In this exercise, the pressure is varied until the minimum direct gap of GaB3As2N2 (Pmm2) lies within 0.020 eV of 0.773 eV. The minimum direct gap is calculated with rVV10 in VASP. You may choose from 0, 2, 4 and 6 GPa, and no other settings are possible.

The first run, at 0 GPa, gives 1.060 eV. Since the starting setting was an extreme one and its result came out too high, the search can only move in one direction. Trying 4 GPa gives 0.782 eV. That is close enough to 0.773 eV to lie within the tolerance, so the search stops after two runs.